The aim is to find the pressure at which the density of Co5Ni3SiGe3 (P3m1) reaches 8.98 g/cm³, within 0.03 g/cm³. This is determined by a series of PET-OMat-S calculations in UPET 0.3.1. Calculations are available only at the following settings: 0, 4, 8 and 12 GPa.

At 0 GPa, the initial calculation yields 8.61 g/cm³. So far the value is too low. It is known that pressure raises the density. The search therefore moves to 4 GPa, and the result is 8.82 g/cm³. A linear estimate from the last two runs places the target near 7.0 GPa. The closest setting available is 8 GPa, which yields 8.99 g/cm³. This is within the tolerance around the target, and no further runs are needed. The search required three runs in total.

The table that follows lists each of the runs described above, ordered as they were performed.

```json
[
  {"pressure (GPa)": 0, "density (g/cm³)": 8.61},
  {"pressure (GPa)": 4, "density (g/cm³)": 8.82},
  {"pressure (GPa)": 8, "density (g/cm³)": 8.99}
]
```